**Searching films that contain titanium for a target work function**

This search looks for a work function of 4.3 eV, within 0.1 eV, among 11 films that contain titanium, calculating one candidate at a time with PBE in Quantum ESPRESSO 7.5.

Earlier calculations provide these mean nearest-neighbour distances for the candidates:

\begin{tabular}{lrrr}
\hline
candidate & crystal structure & film & mean nearest-neighbour distance (Å) \\
\hline
TiCu(110) & P4/nmm & 4.4 Å & 2.51 \\
ZrTiCS(11-20) & R3m & 6.7 Å & 2.21 \\
TiMo5(100) & P2/m & 8.3 Å & 2.59 \\
Ti9In2Sn(0001) & – & 7 Å, In at the surface & 2.88 \\
Zr2Ti2NbN5(100) & C2/m & 9.1 Å & 2.08 \\
ZrTiN2(010) & Pmmn & 8.9 Å & 2.13 \\
Ti4InSbC2(11-20) & P-6m2 & 6.4 Å & 2.25 \\
ZrHfTiN3(010) & Imm2 & 6.7 Å & 2.16 \\
HfTiSi2(010) & Pmc2\_1 & 10.3 Å & 2.52 \\
Ti3CN2(001) & Immm & 9.1 Å & 2.07 \\
ZrHfTi2N4(11-20) & R-3m & 6.3 Å & 2.05 \\
\hline
\end{tabular}

For films that contain titanium, earlier results show mean nearest-neighbour distance and work function mostly rising together. A larger mean nearest-neighbour distance therefore points to a larger work function.

The search starts with ZrHfTiN3(010), which gives 2.4 eV. This is too low, so the next candidate has a larger mean nearest-neighbour distance: Ti9In2Sn(0001), at 2.88 Å. It gives 4.3 eV. This crystal fits the target, and no further candidates are needed.